I looked for the biaxial strain in the (001) plane at which In2BSbAs2 (Imm2) has a volume per atom of 24.031 Å³, allowing 0.030 Å³ either way, and used PET-OMAD-S in UPET for every run. The available settings are -2.25, -1.5, -0.75 and 0 %. No runs are possible between or beyond these values.

I began with a run at 0 % and got 24.192 Å³.

The value so far is too high. Since stretching a crystal usually gives it more volume, I moved to -1.5 %, which gave 23.823 Å³.

Drawing a straight line through the last two results, I expected the target near -0.65 %. The closest setting I could use was -0.75 %, which gave 24.015 Å³.

Since this lies within the tolerance, no further runs were needed. The search took three runs in total.